Among 10 crystals that contain chlorine, we look for one whose effective electron mass equals 0.9 mₑ to within 0.1 mₑ. The effective electron mass is calculated with r2SCAN in VASP, one candidate after another.

The table below gives the minimum direct gap of every candidate, taken from earlier calculations.

```
candidate,structure,minimum direct gap (eV)
CsKAgSbCl6,F-43m,2.67
Cs2Sn2Br3Cl3,Pmm2,1.14
Cs2SnI4BrCl,I4mm,0.76
AuCl,wurtzite,0.50
Rb4ZnHgCl8,Pm,3.52
Rb2InAgCl6,Fm-3m,1.52
CsKCl2,Cmcm,5.21
KClF4,I4/mcm,4.05
YBi2ClO4,P4/mmm,2.11
CsRbAgAsCl6,F-43m,2.58
```

Within crystals that contain chlorine, earlier results show that a larger effective electron mass is mostly found together with a larger minimum direct gap, and we let this guide the choice.

The first candidate is YBi2ClO4, and the calculation gives an effective electron mass of 0.3 mₑ. To raise the result, a candidate with a larger minimum direct gap is selected: KClF4 (4.05 eV), giving 1.6 mₑ. By a linear estimate from the last two results, the target should lie at a minimum direct gap of about 3.01 eV. The candidate left that comes nearest is CsKAgSbCl6, with 2.67 eV, and its result is 0.4 mₑ. If we draw a straight line through the last two results, the target falls at a minimum direct gap of roughly 3.24 eV. The closest remaining candidate is Rb4ZnHgCl8, at 3.52 eV, which yields 0.9 mₑ. Since this is within the tolerance of the target, this crystal is the one we were looking for.